## Finding the biaxial strain in the (100) plane that gives WSiGe (I4mm) a chosen Fermi velocity

The aim is to find the biaxial strain in the (100) plane at which WSiGe (I4mm) has a Fermi velocity of 4.680 ×10⁵ m/s, to within 0.020 ×10⁵ m/s. Each trial setting is calculated with PBEsol using GPAW 26.7.0. Runs are available at 0, +0.75, +1.5 and +2.25 % and at no other settings.

Starting at 0 %, we get a result of 4.936 ×10⁵ m/s.
With the first run at a limit of the range and its value too high, the remaining choices all lie on one side. The run at +1.5 % yields 4.681 ×10⁵ m/s.
This is within the tolerance, so the search is complete.